For TiSi2 (Fddd), what pressure gives a mean nearest-neighbour distance of 2.4955 Å within 0.0030 Å? Calculations with PBE, done in SIESTA, will tell us. Keep in mind that the search is limited to the settings 0, 4, 8, 12 and 16 GPa, because runs can only be carried out at these.

At 0 GPa, the starting point, the calculation yields 2.5501 Å. The result so far is too high. Since pressure usually brings the atoms closer together, the next setting should lie on the side that corrects this, so we ran 4 GPa, which gave 2.5299 Å. Drawing a straight line through the last two results, we expect the target near 10.8 GPa. We take the closest setting we can, 12 GPa, and get 2.4966 Å. This result meets the target within the tolerance, so we stopped the search at this point.